Biaxial strain in the (001) plane and the in-plane stress of SiGe (zinc blende)

At which biaxial strain in the (001) plane does the in-plane stress of SiGe (zinc blende) come to 1.10 GPa, within 0.20 GPa? The question is addressed by calculations with Tersoff, carried out in LAMMPS. Because the runs were restricted to -1.5, -0.75, +0.75 and +1.5 %, intermediate settings are not considered here.

At +1.5 %, the initial calculation yields 2.20 GPa. Given that more stretching needs more tensile stress, and that the present value is too high, the setting -0.75 % follows. Its result is -1.17 GPa. According to a linear estimate from the last two runs, the target lies at about +0.77 %. A run at the nearest available setting, +0.75 %, gives 1.13 GPa. That value is acceptable, and the search is complete.